### Bulk modulus across crystals of four elements: a screening study

The question is which of 11 crystals of four elements has a bulk modulus of 56.8 GPa, within 8.0 GPa. The bulk modulus is calculated for one candidate at a time with PET-MAD-S 1.6 in UPET. Each candidate's mean nearest-neighbour distance, known from earlier calculations, appears in the following table.

| candidate | mean nearest-neighbour distance (Å) |
|---|---|
| KYPt2P2 (Pmm2) | 2.598 |
| Ta2W2Si5Ge3 (Pm) | 2.639 |
| YAl2InN4 (I-4) | 1.985 |
| HfTa2Nb4N7 (Cm) | 2.175 |
| MgCd3SeS3 (Pm) | 2.517 |
| Ba2MgWSe6 (Fm-3m) | 2.732 |
| GaIn3Sb3As (Pmm2) | 2.714 |
| Y6ScGaN8 (P2/m) | 2.356 |
| Zr4HfV2N7 (Cm) | 2.157 |
| Pb8Te4Se3S (I4/mmm) | 3.122 |
| Ti2NbVN4 (C2/m) | 2.085 |

The choice draws on earlier results for crystals of four elements: those with a larger mean nearest-neighbour distance mostly show a lower bulk modulus. For Zr4HfV2N7, the first candidate, the bulk modulus comes out as 224.5 GPa. Too high. Next comes Ba2MgWSe6, whose mean nearest-neighbour distance is larger, at 2.732 Å, and its result is 58.2 GPa. This crystal is the one the search was looking for, found after two runs.